**Screening crystals that contain strontium for a target longitudinal speed of sound**

Using the unnamed code with PBE, I determine which of 12 crystals that contain strontium has a longitudinal speed of sound of 6.13 km/s, to within 0.09 km/s, by calculating one candidate after another.

Earlier calculations give the following volume per atom for the candidates.

| candidate | volume per atom (Å³) |
|---|---|
| SrTi2PbO6 (Pmm2) | 13.9 |
| SrHf2PbO6 (Pmm2) | 14.5 |
| SrCaSn2O6 (Pmm2) | 13.8 |
| SrZr2PbO6 (Pmm2) | 14.8 |
| Ba2SrZr3O9 (P4/mmm) | 14.9 |
| BaSr3Si8 (R32) | 24.0 |
| Ba3SrO4 (Pm-3m) | 20.7 |
| SrCeO3 (P3m1) | 15.7 |
| Sr2HfNbO6 (P4/mmm) | 13.9 |
| SrTiO3 (I4/mcm) | 12.2 |
| Sr6GaN5 (P6_3/mcm) | 21.2 |
| SrSn2PbO6 (P4/mmm) | 13.9 |

In earlier results for crystals that contain strontium, the ones with a larger volume per atom have mostly shown a lower longitudinal speed of sound. This guides which candidate I try next. I begin with SrTi2PbO6 and obtain a longitudinal speed of sound of 4.39 km/s. Since the result falls short of the target, I choose SrTiO3, with a smaller volume per atom of 12.2 Å³. It yields 7.54 km/s. I estimate with a straight line through the last two results that the target lies at a volume per atom of about 13.0 Å³. The nearest remaining candidate, SrCaSn2O6 (13.8 Å³), gives 6.17 km/s. This is the crystal sought. The search is complete.